Using RPBE in VASP, we look for a crystal with a density of states near the Fermi level of 0.80 states/eV per atom, within 0.05 states/eV per atom, among 11 elemental crystals. The candidates are calculated one by one.

From earlier calculations we already know the volume per atom of every candidate. Here they are:

| candidate | volume per atom (Å³) |
|---|---|
| Fe (bcc) | 11.703 |
| Cu (fcc) | 12.415 |
| Hf (hcp) | 23.027 |
| Pt (fcc) | 15.883 |
| Li (hcp) | 21.096 |
| Ag (P6_3/mmc) | 18.696 |
| Co (fcc) | 11.168 |
| Ag (hcp) | 18.708 |
| Sn (diamond) | 38.050 |
| Rh (fcc) | 14.307 |
| Te (Pm-3m) | 33.630 |

For elemental crystals, a larger volume per atom mostly goes with a lower density of states near the Fermi level, according to earlier results. This helps us decide which candidate to try.

First we calculate Rh and obtain 1.42 states/eV per atom.

We need a lower result, which points to a larger volume per atom. Hf, with 23.027 Å³, gives 0.80 states/eV per atom.

This is within the tolerance, so this crystal is the one we were looking for.